### Finding the share of In replaced by Ga that gives AlIn3O6 (R3) a chosen density

This section looks for the share of In replaced by Ga at which AlIn3O6 (R3) has a density of 5.88 g/cm³. A deviation of 0.04 g/cm³ is allowed. The calculations use PBEsol in ABINIT. We were limited to runs at 0, 33.3, 66.7 and 100 %.

I started at 66.7 %. This gives 6.19 g/cm³. The result is above the target. With only one run, the direction is not yet known. A second run at 0 % gives 6.72 g/cm³.

The result got worse after the last step. So I went the other way, to 100 %. There the result is 5.87 g/cm³. The result matches 5.88 g/cm³ within the tolerance. So the search stops after three runs. Between the runs, an interpolation puts exactly 5.88 g/cm³ at about 99.0 %.

Here are all the runs in the order they were carried out.

\begin{tabular}{lr}
\hline
share replaced (\%) & density (g/cm³) \\
\hline
66.7 & 6.19 \\
0 & 6.72 \\
100 & 5.87 \\
\hline
\end{tabular}